### Searching crystals that contain cadmium for a wanted effective hole mass

To find which of 12 crystals that contain cadmium comes within 0.080 mₑ of an effective hole mass of 2.074 mₑ, I ran PBEsol in Quantum ESPRESSO for one candidate at a time.

For each candidate, the minimum direct gap is known from previous calculations:

```
candidate           minimum direct gap (eV)
Mg3Cd2Te2Se3 (R3m)                    0.510
BeCd2SeS2 (Imm2)                      1.508
ZrCdO3 (R3c)                          2.571
Mg2Zn3Cd3O8 (Pm)                      0.499
Ga2CdSe4 (I-4)                        1.351
ZnCdSe2 (P6_3mc)                      0.604
Cd2SeS (P-4m2)                        0.653
ZnCd3Te3Se (R3m)                      0.352
NaCdBO3 (C2/c)                        2.026
ZnCd3Te4 (P-43m)                      0.741
Mg2Cd2TeSe3 (P3m1)                    0.875
MgZnCd3Te5 (Cm)                       0.998
```

For crystals that contain cadmium, earlier results show a larger effective hole mass mostly in those with a larger minimum direct gap. The search follows this.

The search begins with ZnCd3Te4, whose effective hole mass is 0.151 mₑ. Since the value is too low, the next choice is NaCdBO3, whose minimum direct gap is larger at 2.026 eV. The result is 1.495 mₑ. Too low. I moved to a larger minimum direct gap with ZrCdO3 (2.571 eV), which gives 2.265 mₑ. No crystal was found. Given the results so far and the rule that set the order of the search, the window for the minimum direct gap is 2.026 eV to 2.571 eV. None of the remaining candidates lies in that window. The closest result: ZrCdO3, with 2.265 mₑ.